Search for a wanted effective electron mass among crystals of space group Pmm2

Which of 12 crystals of space group Pmm2 has an effective electron mass of 0.19 mₑ, within 0.02 mₑ? To answer this, the effective electron mass is calculated with PBE in VASP for one candidate after another. The table below lists the band gap of every candidate, taken from earlier calculations.

| candidate | band gap (eV) |
|---|---|
| CdHgPCl | 0.90 |
| Ta3NbO10 | 1.79 |
| Sc2GaInN4 | 1.57 |
| Cs2Pb2I3F3 | 2.58 |
| MgCd2SnSe4 | 0.87 |
| CaCdAsBr | 1.07 |
| Al5GaSb5As | 0.63 |
| Zn4PTe2Br | 0.81 |
| KLiTa2O6 | 2.17 |
| Al2In2SbAsP2 | 0.53 |
| KNaLa2Sn4O12 | 1.23 |
| BaZr2PbO6 | 3.32 |

For crystals of space group Pmm2, earlier results indicate that the effective electron mass is mostly larger where the band gap is larger. The choice of candidates follows this trend.

A first calculation for Al2In2SbAsP2 gives an effective electron mass of 0.07 mₑ.

That is too low. A candidate with a larger band gap is needed, so Zn4PTe2Br (0.81 eV) comes next and gives 0.12 mₑ.

A linear estimate from the last two results places the target near a band gap of 1.20 eV. The closest remaining candidate is KNaLa2Sn4O12 (1.23 eV), which gives 0.20 mₑ.

This is the crystal the search was looking for.